Finding the pressure that gives Ba2NbBiO6 (P4/mmm) the wanted mean nearest-neighbour distance

Let's find which pressure brings the mean nearest-neighbour distance of Ba2NbBiO6 (P4/mmm) to 2.256 Å, within 0.001 Å. The calculations use PBE in VASP. We can only run the calculation at a fixed set of settings, namely 0, 1.5, 3, 4.5 and 6 GPa.

At 0 GPa, the first calculation comes out at 2.271 Å.

The value so far is too high. We know that pressure usually brings the atoms closer together, so the next setting should lie on the side that corrects this. That points to 1.5 GPa, which gives 2.263 Å.

A straight line through the last two results hits the target at roughly 2.8 GPa. The nearest setting to that is 3 GPa, which gives 2.256 Å.

That's close enough to 2.256 Å: 3 GPa gives 2.256 Å, and we needed three runs.

The runs from the steps above are collected in the table below, in order.

```json
[
  {"pressure (GPa)": 0, "mean nearest-neighbour distance (Å)": 2.271},
  {"pressure (GPa)": 1.5, "mean nearest-neighbour distance (Å)": 2.263},
  {"pressure (GPa)": 3, "mean nearest-neighbour distance (Å)": 2.256}
]
```